The goal is a volume per atom of 19.217 Å³ for WSe2 (P6_3/mmc), within 0.070 Å³. We vary the biaxial strain in the (0001) plane and calculate each setting with LDA in VASP 6.6.1. The workflow accepts only -2.4, -1.2, 0, +1.2 and +2.4 % as settings, so the answer has to come from this list.

Starting at 0 %, we obtain 19.604 Å³.
The current value is too high. Physics tells us that stretching a crystal usually gives it more volume. On that basis we pick −1.2 % next and get 19.250 Å³.
This lies within the tolerance, so the search stops here after two runs.